Among 13 crystals of space group Pmc2_1, a crystal with a mean nearest-neighbour distance of 2.0327 Å, within 0.0400 Å, was sought. The mean nearest-neighbour distance was calculated for one candidate at a time with PBE in VASP 6.6.1.

The mean atomic mass of each candidate, known beforehand, is listed below.

```
candidate  mean atomic mass (u)
MgZnSe2                   61.91
AlGaPN                    35.42
AgBiO2                    87.21
LiHO                       7.98
LaTiSi2                   60.74
Al2FeCo                   42.19
SrMgC2O6                  23.19
ZnCdO2                    52.45
AlGaSbN                   58.12
MgZnS2                    38.45
TaNbP2                    83.95
Mn2AsP                    53.94
MgZnTe2                   86.22
```

Among crystals of space group Pmc2_1, a higher mean atomic mass has mostly gone with a larger mean nearest-neighbour distance in earlier results, and the selection was made accordingly.

The first candidate is TaNbP2, with a mean nearest-neighbour distance of 2.4301 Å. Too high. Moving to a lower mean atomic mass, the next candidate is LaTiSi2 (60.74 u), which yields 2.6129 Å. LaTiSi2 moved the result away from the target. The mean atomic mass thus does not fully govern the outcome, and the search was continued. Since the value exceeds the target, SrMgC2O6 was taken next because of its lower mean atomic mass of 23.19 u. The result is 1.4988 Å. A straight line through the last two results puts the target at a mean atomic mass of about 41.18 u. Of the remaining candidates, Al2FeCo (42.19 u) comes nearest and gives 2.4650 Å. The linear estimate from the last two results is a mean atomic mass of about 33.69 u. The closest remaining candidate is AlGaPN, with 35.42 u, and it yields 2.0669 Å. With this result within the tolerance, the search is complete. It required five runs.